## Biaxial strain in the (010) plane needed for a given Fermi velocity of TiNb (Cmmm)

This search looks for the biaxial strain in the (010) plane at which TiNb (Cmmm) has a Fermi velocity of 3.45 ×10⁵ m/s, within 0.01 ×10⁵ m/s. Each run uses PBE in Quantum ESPRESSO 7.5. Runs are available only at 0, +1, +2 and +3 %.

Run one is at 0 % and gives 3.56 ×10⁵ m/s.

The starting setting was the most extreme one available. Its value exceeded the target. Settings on the far side do not exist, so the search moved the other way. With +1 %, the value is 3.52 ×10⁵ m/s.

A linear estimate from the last two runs puts the target near +2.7 %. The closest setting is +3 %, which gives 3.37 ×10⁵ m/s.

A straight line through the last two runs reaches the target at about +1.9 %. The nearest available setting is +2 %. It gives 3.45 ×10⁵ m/s.

The target of 3.45 ×10⁵ m/s is reached within the tolerance. The search ends here after four runs.

The runs are summarized in the table below. They appear in the order in which they were carried out.

| strain (%) | mean Fermi velocity (×10⁵ m/s) |
|---|---|
| 0 | 3.56 |
| 1 | 3.52 |
| 3 | 3.37 |
| 2 | 3.45 |